**Finding a target Young's modulus among crystals of three elements**

We now ask which of 11 crystals of three elements has a Young's modulus of 138.22 GPa, within 8.00 GPa. The Young's modulus is calculated with r2SCAN in the unnamed plane-wave code, one candidate at a time. From earlier calculations, the volume per atom of each candidate is already known. The values are listed below.

```
candidate	structure	volume per atom (Å³)
Cu2BrCl	P-4m2	20.9
Y3ScCu4	Im-3m	19.8
SiGe2Sn	P-4m2	24.8
Cu2RuMo	P4/mmm	13.1
MgGeO3	R-3	9.7
Ni3PtSi4	Pm	12.7
SiGe2Sn	Cm	24.7
Mg5ZnO6	P4/mmm	9.4
Cu2SiTe3	Imm2	26.0
Al2BiAs	P-4m2	27.2
TiMoGe2	P4mm	15.5
```

Earlier results for crystals of three elements show that those with a larger volume per atom mostly have a lower Young's modulus. We use this to guide the choice of candidates. We start the search with Ni3PtSi4 and obtain 233.08 GPa. That lies above the target, so we look for a larger volume per atom. The choice is Y3ScCu4, whose volume per atom is 19.8 Å³, and the result is 96.39 GPa. From a linear estimate based on the last two runs, the target should lie at a volume per atom near 17.6 Å³. The closest candidate left is TiMoGe2, with 15.5 Å³. Its result is 224.20 GPa. So the search ends without a match. Taking the results so far together with the rule that guided the search, the crystal we want should have a volume per atom between 15.5 Å³ and 19.8 Å³, yet none of the candidates we have not tried falls in that range. The closest we came was Y3ScCu4, at 96.39 GPa.